The aim is to find the biaxial strain in the (0001) plane at which the mean nearest-neighbour distance of AlBN2 (R3m) reaches 1.669 Å within 0.001 Å. Each run uses PBEsol in Quantum ESPRESSO 7.5. Only the settings -1.5, 0, +1.5 and +3 % are available for calculation.

At 0 %, the first run yields 1.654 Å. The search has so far given a value that is too low. We used the fact that stretching a crystal usually moves its atoms apart to choose the next setting. That setting is +1.5 %. The result is 1.662 Å. A linear estimate from the last two runs places the target near +2.8 %. The run at +3 %, the nearest available setting, gives 1.669 Å. The target is met within the tolerance. The search ends with this run.